### Finding the pressure at which ZnCO3 (R-3c) has the desired lattice parameter c

At what pressure does the lattice parameter c of ZnCO3 (R-3c) reach 14.302 Å, within 0.030 Å? This is determined by calculations with PBEsol in VASP. The runs are restricted to the settings 0, 2.5, 5 and 10 GPa. Intermediate values cannot be computed.

The initial run at 0 GPa gives a value of 14.881 Å. The value obtained is too high. Physically, pressure usually shortens the lattice parameters. The search accordingly proceeds to 2.5 GPa, with a result of 14.714 Å. A straight line through the last two runs reaches the target at about 8.7 GPa. The nearest setting available is 10 GPa, which gives 14.281 Å. Since this is within the tolerance, the search is closed, having taken three runs in total.